Calculations with SevenNet-l3i5 in SevenNet are used to determine the share of Cd replaced by Zn at which the longitudinal speed of sound of Cd4Te2SeS (Amm2) equals 3.92 km/s, within a tolerance of 0.03 km/s. Each run must use one of the following settings: 0, 25, 50, 75 and 100 %.

A first calculation is made at 25 %. The result is 3.44 km/s. This lies below the target. A second run at 0 % is needed to establish the direction, and it gives 3.27 km/s. A straight line through the last two runs reaches the target at about 96 %. The nearest available setting is 100 %, which gives 3.98 km/s. Since the results at 25 % and 100 % enclose the target, 75 % is chosen next. The value there is 3.81 km/s. The settings 75 % and 100 % are neighbours, and the target of 3.92 km/s lies between their results, but neither result is within the tolerance. The closer of the two is 100 %, with 3.98 km/s. A straight line between the two results reaches the target at about 91 %.